At which strain along [0001] under uniaxial stress does the band gap of ScGaO3 (R3c) reach 4.011 eV, within 0.003 eV? We answer this with PBEsol calculations in Quantum ESPRESSO 7.5. Only the settings -3, -2, -1 and 0 % can be used.

A first calculation at −2 % yields 4.004 eV.
The value is too low, and the direction is not yet known. A run at −3 % gives 4.011 eV.
This value is within the tolerance of the target. The search took two runs in total.